Using PET-OMat-S in UPET 0.3.1, we determine at which biaxial strain in the (10-10) plane the mean nearest-neighbour distance of LaCuO2 (R-3m) comes to 1.9658 Å, within 0.0010 Å. Calculations are available only at the following settings: -1.6, -0.8, 0, +0.8 and +1.6 %.

The search starts at 0 %, and the value there is 1.9742 Å. The value so far is too high. Since stretching a crystal usually moves its atoms apart, the next setting to try is -1.6 %, which gives 1.9571 Å. Drawing a straight line through the last two points gives about -0.79 % for the target. The nearest setting we can use is -0.8 %. It gives 1.9655 Å. This meets the target within the tolerance, and the search stops after three runs.